### Reaching a target uniaxial stress in CoSb2 (P2_1/c) through the strain along [100] under uniaxial stress

Runs with SevenNet-0 in SevenNet 0.13.0 were used to locate the strain along [100] under uniaxial stress at which the uniaxial stress of CoSb2 (P2_1/c) equals 1.01 GPa to within 0.20 GPa. The set of possible settings is fixed: -2.4, -1.2, +1.2 and +2.4 %.

At -2.4 %, the first calculation gives -1.78 GPa. So far the value is too low. The next setting follows from the fact that more stretching needs more tensile stress, which points to +1.2 %. Its result is 0.89 GPa. That result is within the tolerance of the target, which ends the search.